### The minimum direct gap of crystals of space group P3_121 that contain oxygen and the selection of a candidate

Which of 8 crystals of space group P3_121 that contain oxygen has a minimum direct gap of 2.48 eV, within 0.20 eV, is settled here by calculating the candidates one after another with PBEsol in GPAW 26.7.0.

From earlier calculations, the mean nearest-neighbour distance is available for every candidate. These values appear in the table that follows.

```
candidate  mean nearest-neighbour distance (Å)
BaHgO2                                  2.1590
B2O3                                    1.3718
InPO4                                   1.6352
In2O3                                   2.1338
CO2                                     1.3926
AlNO4                                   1.4376
BaZnO2                                  2.0998
AlPO4                                   1.5794
```

As earlier results for crystals of space group P3_121 that contain oxygen show, those with a larger mean nearest-neighbour distance tend to have a smaller minimum direct gap, which serves as a guide in choosing candidates.

1. A first calculation for CO2 yields 6.32 eV.
2. Too high a result points to a larger mean nearest-neighbour distance, and In2O3, at 2.1338 Å, is calculated next, yielding 0.45 eV.
3. With the value too low, InPO4 follows, having a smaller mean nearest-neighbour distance of 1.6352 Å. It gives 3.25 eV.
4. The result is too high, so the next candidate should have a larger mean nearest-neighbour distance: BaZnO2, at 2.0998 Å, which gives 2.38 eV.

Since the result is close enough to the target of 2.48 eV, this is the crystal sought, found after four runs.